# Required share of Te replaced by Se for a given refractive index of SrTe (rock salt)

This memo records a search for the share of Te replaced by Se at which SrTe (rock salt) reaches a refractive index of 2.326, give or take 0.008. All runs use PBEsol in VASP. For this check, calculations are possible at 0, 25, 50, 75 and 100 % only, and I cannot add intermediate settings.

At 25 % the result is 2.461. That is too high, and one run does not tell me which direction to go, so I tried 50 % next. It gives 2.421. Since the change went the right way but fell short, the next setting is 75 %, further along. Result: 2.376. The direction was right, but the step was too short. The next run is at 100 %, with 2.327. That is within tolerance, so I stopped there.